Using PBE in VASP 6.6.1, we looked for the biaxial strain in the (001) plane at which the strain normal to the plane of GaIn5Sb4P2 (Cm) equals -0.57 % to within 0.10 %. Runs are only possible at the following settings: -2, -1, +1 and +2 %.

Starting from -2 %, the result is 1.23 %. Our current value is too high. Physics points the way here: a crystal that is stretched in a plane usually gets thinner across it. Following that, we moved to -1 % and obtained 0.62 %. The linear estimate from the last two runs is about +1.0 %. The closest setting we can use is +1 %, which yields -0.62 %. The result is within the tolerance, which completes the search after three runs.